Tuning the lattice parameter b of Zr2HfO6 (Immm) by pressure

The aim was to find the pressure at which Zr2HfO6 (Immm) attained a lattice parameter b of 5.0033 Å within 0.0020 Å. Calculations were performed with LDA in VASP 6.6.1. Only the settings 0, 2.5, 5 and 7.5 GPa were available for the calculations.

We started at 0 GPa and obtained 5.0177 Å. The result was too high, so the next setting was taken on the side indicated by the relation that pressure usually shortens the lattice parameters. 2.5 GPa was then calculated, giving 5.0028 Å. The target was met at 2.5 GPa, with 5.0028 Å, after two runs. Interpolation between the runs indicated that exactly 5.0033 Å would be reached at about 2.42 GPa.